We have 10 crystals of two elements and want the one whose band gap is 0.5 eV, give or take 0.1 eV. Each candidate is calculated separately with vdW-DF-cx in Quantum ESPRESSO. Before these calculations, the structures had been relaxed with a different method, PBEsol.

Here are the candidates with their mean atomic mass, which is known beforehand.

```
candidate           mean atomic mass (u)
Ge3N4 (P6_3/m)                      39.1
InP (rock salt)                     72.9
SiC (P3m1)                          20.0
Ta2W (Fmmm)                        181.9
NbSi2 (I4/mmm)                      49.7
SiC (wurtzite)                      20.0
Si3N4 (P6_3/m)                      20.0
RuAs2 (Pnnm)                        83.6
ZnTe (zinc blende)                  96.5
Na3Bi2 (C2/c)                       97.4
```

Earlier results for crystals of two elements show that those with a higher mean atomic mass mostly have a smaller band gap. That is a useful guide when choosing the next candidate.

I started with SiC (wurtzite), which gives 2.2 eV.

The result is above the target, so I moved to a crystal with a higher mean atomic mass, namely RuAs2 (83.6 u). That gives 0.4 eV.

So this crystal is the one, found after two runs.